I want to know at what strain along [11-20] under uniaxial stress the mean nearest-neighbour distance of MgCd2AsP (P3m1) comes to 2.674 Å, within 0.001 Å, and I determine this from PBEsol calculations run in VASP 6.6.1. For this check, calculations are possible at 0, +1.2, +2.4 and +3.6 % only, and I cannot add intermediate settings.

My first setting was +3.6 %, which gives 2.668 Å. I began at one end of the available settings. The value was too low, so the only settings left to try were on one side, and I continued with +1.2 %. It gave 2.680 Å.

A straight line through the last two runs reaches the target at about +2.4 %. The nearest available setting is +2.4 %, which gives 2.674 Å. This value is acceptable, and I stopped the search.

I list the runs here in the sequence in which I carried them out.

<table>
<tr><th>strain (%)</th><th>mean nearest-neighbour distance (Å)</th></tr>
<tr><td>3.6</td><td>2.668</td></tr>
<tr><td>1.2</td><td>2.680</td></tr>
<tr><td>2.4</td><td>2.674</td></tr>
</table>